# Screening crystals that contain palladium for a target transverse speed of sound

The goal was to identify which of 8 crystals that contain palladium has a transverse speed of sound of 2.478 km/s to within 0.040 km/s. For this purpose, the transverse speed of sound was calculated with PET-OMAD-S in UPET, one candidate after another. Each candidate's mean atomic mass was known beforehand and is given in the table below.

| candidate | structure | mean atomic mass (u) |
|---|---|---|
| ZnPd | P4/mmm | 85.9 |
| CuAgPdBi | P3m1 | 121.7 |
| BaPdAs | P-6m2 | 106.2 |
| NaScPd2 | P4/mmm | 70.2 |
| Pd6SnPb | Fm-3m | 120.6 |
| Pd2SnBi | P-6m2 | 135.1 |
| TiPdSi | Pnma | 60.8 |
| LaPdPb2 | P4/mmm | 164.9 |

Among crystals that contain palladium, earlier results indicate that a higher mean atomic mass is mostly accompanied by a lower transverse speed of sound. This relation was used to select the next candidate.

For the first candidate, CuAgPdBi, we obtain a transverse speed of sound of 1.147 km/s. As the value lies below the target, the search continued with NaScPd2, which has a lower mean atomic mass of 70.2 u and gives 1.847 km/s. The value falls short of the target, and we therefore selected TiPdSi, whose mean atomic mass of 60.8 u is lower. Its calculation gives 3.466 km/s. Taken together with the rule that guided the search, the results so far place the desired crystal at a mean atomic mass between 60.8 u and 70.2 u. None of the candidates that remain untried falls within this interval, so the search ends here without a match. The closest value obtained was that of NaScPd2, at 1.847 km/s.